## Matching a target elastic constant C12 within elemental crystals

One at a time, candidates from 13 elemental crystals are calculated with PBEsol in Quantum ESPRESSO 7.5, until one shows an elastic constant C12 of 63.2 GPa within 9.0 GPa. For each candidate, the volume per atom is already known from earlier calculations:

| candidate | volume per atom (Å³) |
|---|---|
| S (P3_121) | 24.8 |
| In (I4/mmm) | 25.5 |
| Sc (hcp) | 23.6 |
| Si (diamond) | 20.0 |
| Se (P3_121) | 24.0 |
| Au (bcc) | 17.0 |
| Si (Pm-3m) | 15.8 |
| Li (fcc) | 20.2 |
| Y (fcc) | 30.7 |
| Mg (fcc) | 22.7 |
| Au (hcp) | 17.0 |
| Ir (fcc) | 14.0 |
| Os (hcp) | 13.9 |

For elemental crystals, earlier results suggest that the elastic constant C12 is mostly lower where the volume per atom is larger. The choice of candidates follows this trend. First, Au (hcp) is calculated. Its elastic constant C12 is 169.2 GPa. The result is above the target. The next candidate, Mg, has a larger volume per atom of 22.7 Å³ and gives 31.4 GPa. A straight line through the last two results puts the target at a volume per atom of about 21.4 Å³. Among the crystals left, Li comes nearest, at 20.2 Å³, and gives 12.5 GPa. The result for Li does not follow the rule of thumb and lies further from the target. Other factors besides the volume per atom play a part, and the search goes on. Since the value is too low, the search turns to a smaller volume per atom, choosing Si (diamond) (20.0 Å³). It gives 62.4 GPa. With this result the target is met, and the search among the crystals is complete.